## Crystals of space group Cm: a search on minimum optical phonon frequency

Question: which of 14 crystals of space group Cm has a minimum optical phonon frequency of 95 cm⁻¹, within 2 cm⁻¹? We calculate the minimum optical phonon frequency one candidate at a time, using PET-OMat-S in UPET. We already have bulk moduli for all candidates from earlier calculations. They are listed below.

| candidate | bulk modulus (GPa) |
|---|---|
| Si5GePb2 | 57.65 |
| Nb3Co6AgW3 | 208.55 |
| Co3Ni3Sn4S4 | 84.76 |
| Ni5Pd3Si8 | 153.59 |
| AlIn4AuAs5P | 54.79 |
| Fe2NiPdB2 | 184.64 |
| Y2Sc3InP6 | 85.23 |
| ZnCd2HgSe4 | 45.66 |
| Be3Cd3SeS5 | 63.76 |
| Al5GaP5N | 86.99 |
| Ge4SnTe4S | 30.03 |
| Ca4LiGaAs4 | 41.23 |
| Ti2BiSbO6 | 56.95 |
| Fe3CoPt3 | 152.08 |

For crystals of space group Cm, earlier results link bulk modulus and minimum optical phonon frequency. A higher bulk modulus usually means a higher minimum optical phonon frequency. The choice follows that link.

1. We start with Be3Cd3SeS5. The result is 40 cm⁻¹.
2. Too low. We move to a higher bulk modulus and try Fe2NiPdB2 (184.64 GPa). The result is 93 cm⁻¹.

This crystal meets the target of 95 cm⁻¹ within the tolerance. We stop here, after two runs.